The share of S replaced by Se is varied until the calculated lattice parameter a of Rb4MoS4 (P-43m) comes within 0.0100 Å of 6.7579 Å. All runs use PBE in VASP 6.6.1. Results may be obtained at 0, 25, 50, 75 and 100 %, but not at intermediate or other settings.

Starting at 75 %, the calculation gives 6.9594 Å. Since the value is too high and its dependence on the setting is not yet known, a further run is made at 25 %. It gives 6.8307 Å.

The previous step fell short of the target in the correct direction. A run further on, at 0 %, yields 6.7607 Å. As this is within the tolerance of the target value, no further runs were made. The search required three runs.